The lattice parameter b of MoSeS (single layer) should come to 5.78 Å, give or take 0.02 Å. We vary the share of S replaced by Te and compute the lattice parameter b with SevenNet-l3i5 in SevenNet 0.13.0. The available settings are 0, 25, 50, 75 and 100 %. No other settings can be run.

At 25 %, the first run gives 5.71 Å. Below target. With only one run the direction is unclear, so we test 0 %, which gives 5.65 Å. A straight line through the last two runs reaches the target near 54 %. The closest available setting is 50 %, which gives 5.77 Å. The result meets the tolerance. We stop here.